This entry determines, by calculations with PBEsol in FLEUR, the biaxial strain in the (0001) plane that brings the band gap of NaTaN2 (R-3m) to 1.344 eV within 0.010 eV. Only the settings 0, +1.5, +3 and +4.5 % may be used for the runs.

The first calculation, at 0 %, yields 1.241 eV. The search began at the end of the range. That first value was too low. So the remaining settings all lie on one side. Next comes +3 %, which gives 1.430 eV.

A linear estimate from the last two results places the target near +1.6 %. The closest setting that can be used is +1.5 %, which yields 1.348 eV. The result meets the target within the tolerance, and the search stops here, after three runs.